## Setting the density of AlGaO3 (C2/m) through the biaxial strain in the (001) plane

Take AlGaO3 (C2/m). We change its biaxial strain in the (001) plane until the density is 4.670 g/cm³, within 0.008 g/cm³. The calculations are SevenNet-l3i5, done in SevenNet. There are runs at -0.75, 0, +0.75 and +1.5 %. Those are the only settings we can use.

We start at 0 %. The result is 4.620 g/cm³. Right now we are too low. From physics, stretching a crystal usually lowers its density. So the next run should use -0.75 %. That run gives 4.671 g/cm³. That is close enough to the target. The search took two runs.